For GaInSbAs (C2/m), we seek the pressure that yields a lattice parameter b of 5.5210 Å to within 0.0080 Å, by means of PBEsol calculations in VASP 6.6.1. The settings considered here are limited to 0, 2, 4 and 6 GPa.

At 0 GPa, the first run returns 5.6360 Å. The present value is too high. Because pressure usually shortens the lattice parameters, the appropriate next setting is 4 GPa, and this yields 5.5373 Å. The last step went the right way but stopped short of the target, so 6 GPa is tried next, returning 5.4966 Å. The search terminates without success. The settings 4 GPa and 6 GPa, which are neighbours in the available range, bracket 5.5210 Å without either meeting the tolerance. Of these, 4 GPa comes closest, with 5.5373 Å, and linear interpolation suggests approximately 4.8 GPa.